Which of 10 crystals of two elements has a minimum direct gap of 3.677 eV, within 0.100 eV? We calculate the minimum direct gap one candidate at a time with HSE06 in the unnamed code. The crystal structures were relaxed beforehand with PBE. We already have the mean atomic mass for all candidates, as listed below.

| candidate | mean atomic mass (u) |
|---|---|
| YbSe (rock salt) | 126 |
| Al2Ru (Fddd) | 52 |
| GaSb (zinc blende) | 96 |
| Si9Ge (I-4m2) | 33 |
| FeF2 (rutile) | 31 |
| ZnS (P6_3mc) | 49 |
| SnO2 (C222_1) | 50 |
| SrO2 (I4/mmm) | 40 |
| TiO2 (C2/m) | 27 |
| Zn3P2 (P4_2/nmc) | 52 |

Earlier results for crystals of two elements show that those with a higher mean atomic mass mostly have a smaller minimum direct gap. We use this to guide the choice. For Si9Ge, the first candidate, we obtain 1.105 eV. With the result below the target, the next choice is TiO2, which has a lower mean atomic mass of 27 u. Its result is 4.498 eV. A straight line through the last two results puts the target at a mean atomic mass of about 28 u. Of the crystals left, FeF2 comes nearest, at 31 u, and gives 3.773 eV. That meets the target of 3.677 eV, and this crystal is the one we were after.